We look for the share of P replaced by As that brings the density of GaPO4 (P3_121) to 4.2 g/cm³, allowing a tolerance of 0.1 g/cm³. The calculations use r2SCAN in the unnamed plane-wave code. Calculations are available only at 0, 33.3, 66.7 and 100 %, so the answer has to be one of these settings.

Starting at 0 %, we find 3.6 g/cm³. Too low at the outermost setting: the remaining candidates all lie on one side. Moving to 66.7 %, we obtain 4.0 g/cm³.

The step helped but was too small, so we continue to 100 % and find 4.2 g/cm³. Since this is within the tolerance of the target value, the search is complete after three runs.

All of the calculations mentioned so far appear below, listed in the order in which they were run.

| share replaced (%) | density (g/cm³) |
|---|---|
| 0 | 3.6 |
| 66.7 | 4.0 |
| 100 | 4.2 |